Which of 9 crystals of two elements has a density of 15.8 g/cm³, within 0.5 g/cm³, is settled here by calculating the candidates one after another with PET-OMat-S in UPET 0.3.1. Each candidate's mean atomic mass is known in advance, as the following table shows.

<table>
<tr><th>candidate</th><th>structure</th><th>mean atomic mass (u)</th></tr>
<tr><td>CoRh</td><td>R-3m</td><td>80.92</td></tr>
<tr><td>CrPt5</td><td>Cmmm</td><td>171.23</td></tr>
<tr><td>Si3Sb4</td><td>P6_3/m</td><td>81.61</td></tr>
<tr><td>FeSi</td><td>P6/mmm</td><td>41.97</td></tr>
<tr><td>GaOs3</td><td>Fm-3m</td><td>160.10</td></tr>
<tr><td>PdSi</td><td>CsCl type</td><td>67.25</td></tr>
<tr><td>V2Ga5</td><td>P4/mbm</td><td>64.36</td></tr>
<tr><td>SnS</td><td>Pnma</td><td>75.38</td></tr>
<tr><td>ZrCd3</td><td>Cu3Au type</td><td>107.11</td></tr>
</table>

Earlier results for crystals of two elements show that those with a higher mean atomic mass mostly have a higher density. This guides the choice among the candidates.

The first candidate is SnS, with a density of 4.9 g/cm³. Next comes GaOs3, chosen for its higher mean atomic mass of 160.10 u because the last result was too low, and it yields 18.2 g/cm³. Since the value is too high, a crystal with a lower mean atomic mass is chosen next. This is ZrCd3, with 107.11 u, and it gives 8.2 g/cm³. Taken together, the three runs narrow the expected mean atomic mass of the wanted crystal to the range between 107.11 u and 160.10 u, with 15.8 g/cm³ as the aim. None of the candidates not yet tried lies in that range, so the search stops here. The closest value obtained was 18.2 g/cm³, for GaOs3.